### TaSiC2 (P3m1): adjusting the pressure to obtain a set density

The aim of this part was to find the pressure at which the density of TaSiC2 (P3m1) reached 7.994 g/cm³, within 0.010 g/cm³. To answer this, calculations were run with PET-MAD-S 1.6 in UPET 0.3.1. The only settings at which runs could be carried out were 0, 1.5, 3 and 6 GPa.

At 0 GPa, the first calculation gave 7.900 g/cm³. At this point the value was too low. From physics, pressure raises the density. Following this, 1.5 GPa was run next and gave 7.957 g/cm³.

A straight line through the last two runs reached the target at about 2.5 GPa. The nearest available setting was 3 GPa, which gave 8.014 g/cm³. The search stopped with no setting inside the tolerance. Between the neighbouring settings 1.5 GPa and 3 GPa the result passed 7.994 g/cm³, but neither point was near enough. The closest was 3 GPa, which gave 8.014 g/cm³. Drawing a straight line between the two results gave roughly 2.5 GPa for the target.